The pressure is to be found at which LaTaTe (P4/nmm) has a lattice parameter c of 10.60 Å, within 0.03 Å. Calculations are done with MACE-MPA-0 in MACE. Only the settings 0, 2, 4 and 8 GPa can be used for runs.

The first run is made at 0 GPa. Result: 10.74 Å. The value so far is too high. Since pressure usually shortens the lattice parameters, 4 GPa was run next. It gave 10.46 Å. A straight line through the two latest results meets the target at about 2.0 GPa. The setting 2 GPa is taken as nearest and gives 10.59 Å. This is close enough to the target. The search was completed in three runs.

All runs described above are listed below in the order in which they were made.

```
pressure (GPa)  c (Å)
0               10.74
4               10.46
2               10.59
```